This search examines 12 crystals that contain nitrogen for a longitudinal speed of sound of 7.265 km/s, with a tolerance of 0.070 km/s. Each candidate is calculated individually with PET-OMat-S, using UPET.

Known values of the mean atomic mass are listed for each candidate in the table below.

| candidate | structure | mean atomic mass (u) |
|---|---|---|
| YSc4InN6 | Cm | 38.97 |
| ZrNbN2 | P-3m1 | 53.04 |
| HfNbAlN3 | P3m1 | 56.73 |
| NbMoCN | P4/mmm | 53.72 |
| Al3GaIn2N6 | P3m1 | 38.70 |
| ZrHfN | Pm | 94.57 |
| TiW3N2 | Imm2 | 104.57 |
| Zr2Hf3TiN6 | P2/m | 70.82 |
| Al2GaP2N | Cm | 33.27 |
| Y3In4N7 | C2/m | 58.86 |
| HfW5N6 | P-6m2 | 98.48 |
| SmTi2AlN | P4/mmm | 57.42 |

Among crystals that contain nitrogen, a higher mean atomic mass has in earlier results mostly gone with a lower longitudinal speed of sound, and the selection is guided accordingly.

For SmTi2AlN, the first candidate, the longitudinal speed of sound comes out as 5.952 km/s.

This is too low, so a crystal with a lower mean atomic mass is taken next. The choice is Al2GaP2N, with a mean atomic mass of 33.27 u, and it gives 7.350 km/s.

According to a linear estimate based on the last two results, the target corresponds to a mean atomic mass of about 34.74 u. Al3GaIn2N6, at 38.70 u, is the closest candidate remaining and gives 7.302 km/s.

The search among the crystals is therefore complete, with this crystal meeting the target of 7.265 km/s.